I sought the pressure at which the Fermi velocity of CsO2 (I4/mmm) reaches 1.229 ×10⁵ m/s within 0.010 ×10⁵ m/s, using PBEsol calculations in GPAW. Calculations can be carried out only at the following settings: 0, 2, 4 and 6 GPa.

My first run used 0 GPa and gave a value of 1.020 ×10⁵ m/s. My first run, at an end of the range of settings, fell short of the target. With every remaining setting on one side of it, I continued with 4 GPa and obtained 1.187 ×10⁵ m/s. I continued in the same direction to 6 GPa, as the last step had not gone far enough. This yielded 1.224 ×10⁵ m/s. The result agrees with the target within the tolerance, and the search was complete after three runs.